The aim is to find, among 12 crystals that contain gallium, one with an elastic constant C11 of 305.02 GPa to within 8.00 GPa. Candidates are calculated one after another using SevenNet-l3i5 in SevenNet.

Each candidate's formation energy, from earlier calculations, appears in the table below.

| candidate | formation energy (eV/atom) |
|---|---|
| TiAl2GaO6 (R3) | -2.6133 |
| GaBAsN (P3m1) | -0.1880 |
| Ti2Ga2GeSn (P4mm) | -0.3956 |
| AlGa6As4P3 (R3m) | -0.3942 |
| GaAl3N4 (P-43m) | -1.2042 |
| Al2Ga3AsP4 (R3m) | -0.4918 |
| Ga6As5P (P3m1) | -0.3574 |
| Ga3In2N5 (R3m) | -0.2095 |
| GaInCu2O5 (P6_3/mmc) | -1.1114 |
| GaInAsN (P3m1) | -0.0664 |
| V2GaAg4Si (R-3m) | 0.2480 |
| Y2ScGaN4 (I4/mmm) | -1.2120 |

For crystals that contain gallium, earlier results indicate that the elastic constant C11 is mostly lower where the formation energy is higher. This trend guides the choice.

For the first candidate, GaBAsN, the elastic constant C11 comes out as 137.39 GPa. Because the last result is too low, Y2ScGaN4 is chosen next for its lower formation energy, -1.2120 eV/atom. It yields 309.92 GPa. With this value inside the tolerance, the search is complete after two runs.